Question: which of 10 crystals that contain barium has an effective hole mass of 1.8 mₑ, within 0.1 mₑ? The effective hole mass is calculated with PBEsol in VASP 6.6.1, one candidate at a time. Earlier calculations give the following values of the band gap for the candidates.

<table>
<tr><th>candidate</th><th>band gap (eV)</th></tr>
<tr><td>Ba2CaWS6 (I4/m)</td><td>0.297</td></tr>
<tr><td>BaSrP4O12 (P2/m)</td><td>5.198</td></tr>
<tr><td>Ba2SeSO6 (Pm)</td><td>3.690</td></tr>
<tr><td>BaSrHfSnO6 (P4/nmm)</td><td>2.470</td></tr>
<tr><td>Ba2NaTlI6 (P4/mmm)</td><td>2.408</td></tr>
<tr><td>BaHfIn2O6 (P4/mmm)</td><td>0.948</td></tr>
<tr><td>BaNa4S2Br2 (P4/mmm)</td><td>2.064</td></tr>
<tr><td>Ba2H3NO6 (P-62m)</td><td>2.558</td></tr>
<tr><td>BaHfBi2O6 (R32)</td><td>0.602</td></tr>
<tr><td>BaAlInO4 (R3m)</td><td>1.645</td></tr>
</table>

Among crystals that contain barium, a larger band gap mostly goes with a larger effective hole mass, according to earlier results. The choice of the next candidate follows this trend.

The search begins with Ba2CaWS6, for which the calculated effective hole mass is 0.4 mₑ. Below target, so the next choice is Ba2NaTlI6, with a larger band gap of 2.408 eV. It yields 1.8 mₑ. This is within the tolerance of the target, so this crystal is the one sought.